### Hg2TeSe (R3m): steering its uniaxial stress with the strain along [0001] under uniaxial stress

For Hg2TeSe (R3m), the goal is a uniaxial stress of 0.5 GPa, with a tolerance of 0.1 GPa. The setting to vary is the strain along [0001] under uniaxial stress, and each run is a PBE calculation in VASP 6.6.1. The available runs cover -2, -1, +1 and +2 % and nothing in between.

The search opens at -2 %, where the result is -1.0 GPa.

It is known that more stretching needs more tensile stress. With the current value too low, the search moves to +1 % and obtains 0.5 GPa.

With the target reached within the tolerance, no further runs are needed. In total the search took two runs.